For WMoTeSe3 (P3m1), we search for the strain along [11-20] under uniaxial stress that gives an effective hole mass of 1.17 mₑ within 0.01 mₑ. The calculations use rev-vdW-DF2 in Quantum ESPRESSO. Only the settings -2.25, -1.5, -0.75 and 0 % are open to calculation.

At 0 %, the first run yields 1.14 mₑ.

A first result below the target at the outermost setting leaves only one direction open. The search therefore turns to −0.75 % and finds 1.17 mₑ.

The result meets the target within the tolerance, and the search stops after two runs.